## Finding a crystal with a chosen minimum direct gap among crystals of space group R3m

Our task is to find, among 12 crystals of space group R3m, a crystal with a minimum direct gap of 5.61 eV, within 0.20 eV. Each candidate gets its own G0W0@PBEsol calculation in VASP 6.6.1. We don't relax the structures in these runs. That step uses r2SCAN, a different method, and happens first.

We already know the mean atomic mass of every candidate, so we list it here:

| candidate | mean atomic mass (u) |
|---|---|
| Al3GaSbAs3 | 62.1 |
| MgHgTe2 | 120.0 |
| GaAlAs2 | 61.6 |
| Al2In3P5 | 55.3 |
| NaNbO3 | 32.8 |
| Al3GaAs3P | 50.8 |
| RbO3F | 30.5 |
| KNO3 | 20.2 |
| MgHgS2 | 72.3 |
| AlGaSbAs | 73.3 |
| RbClO3 | 33.8 |
| AlGaAsP | 50.7 |

Here the mean atomic mass helps us. For crystals of space group R3m, earlier results show that a higher mean atomic mass mostly means a smaller minimum direct gap, so we pick candidates accordingly.

We start with KNO3, and its minimum direct gap comes out at 7.05 eV. The result is above the target, so we go for a higher mean atomic mass. With NaNbO3, at 32.8 u, we get 4.94 eV. A straight line through the last two results aims at a mean atomic mass near 28.8 u. So we run RbO3F, whose mean atomic mass of 30.5 u is the closest left, and get 5.50 eV. Here we find it: this is the crystal we are after.